# Finding the share of W replaced by Nb that gives Ta3W5 (Pmmm) the lattice parameter c we want

For Ta3W5 (Pmmm), we look for the share of W replaced by Nb that brings the lattice parameter c to 9.2131 Å, within 0.0100 Å. Each run uses PBEsol in GPAW 26.7.0. Here the calculations cover 0, 20, 60, 80 and 100 % and no other settings.

We begin with 100 %, which gives 9.2640 Å. Starting at an end of the range, we get a value that is too high. That leaves one direction to search in. 80 % comes next and gives 9.2116 Å. That is within the tolerance, so we stop here after two runs. An interpolation between the runs gives about 80.6 % for exactly 9.2131 Å.